Our aim is to find the share of Mg replaced by Zn at which MgCN2 (R-3m) has a band gap of 2.6 eV, within 0.1 eV. To this end we carry out a series of r2SCAN calculations in the unnamed code. The calculations, however, can be carried out only at 0, 33.3, 66.7 and 100 %, so any answer has to come from among these settings.

At 0 %, the first calculation gives a value of 4.3 eV. A value that is too high at an end of the range tells us which way to go, since settings exist on one side only. The next step is 33.3 %, and this run gives 3.5 eV. The straight line through the two most recent runs crosses the target at about 71 %. Taking the closest available setting, 66.7 %, we find 2.9 eV. We are moving in the right direction but have not gone far enough. Continuing to 100 %, we obtain 2.5 eV. That falls within the tolerance, so no further runs are needed, and the search is complete after four runs. Between the runs, interpolation puts the point of exactly 2.6 eV near 91.7 %.